# Matching a wanted density of states near the Fermi level within crystals that contain tungsten

Target: density of states near the Fermi level of 0.62 states/eV per atom ± 0.03 states/eV per atom among 11 crystals that contain tungsten. Candidates are calculated one by one with vdW-DF-cx in VASP. Structures were relaxed beforehand with PBE. Each candidate's mean atomic mass is known in advance, as follows:

```json
[
  {"candidate": "W2MoSiC2 (Amm2)", "mean atomic mass (u)": 85.96},
  {"candidate": "Pt3W (I4/mmm)", "mean atomic mass (u)": 192.27},
  {"candidate": "WMoO5 (Amm2)", "mean atomic mass (u)": 51.40},
  {"candidate": "IrWO5 (Amm2)", "mean atomic mass (u)": 65.15},
  {"candidate": "Cu3W4 (Fmm2)", "mean atomic mass (u)": 132.29},
  {"candidate": "RuWO5 (Amm2)", "mean atomic mass (u)": 52.13},
  {"candidate": "Ag3W (I4/mmm)", "mean atomic mass (u)": 126.86},
  {"candidate": "Pt3W4 (I4mm)", "mean atomic mass (u)": 188.66},
  {"candidate": "TiW (Cmmm)", "mean atomic mass (u)": 115.85},
  {"candidate": "NbWO5 (Amm2)", "mean atomic mass (u)": 50.96},
  {"candidate": "Ag3W4 (Fmm2)", "mean atomic mass (u)": 151.28}
]
```

Among crystals that contain tungsten, a higher mean atomic mass has mostly gone with a higher density of states near the Fermi level in earlier results. The search uses this to pick candidates.

1. The first candidate is Pt3W. Its density of states near the Fermi level comes out as 0.72 states/eV per atom.
2. Too high. Pt3W4, whose mean atomic mass is 188.66 u, is lower in mean atomic mass and gives 0.62 states/eV per atom.

This crystal matches the target within the tolerance, which ends the search after two runs.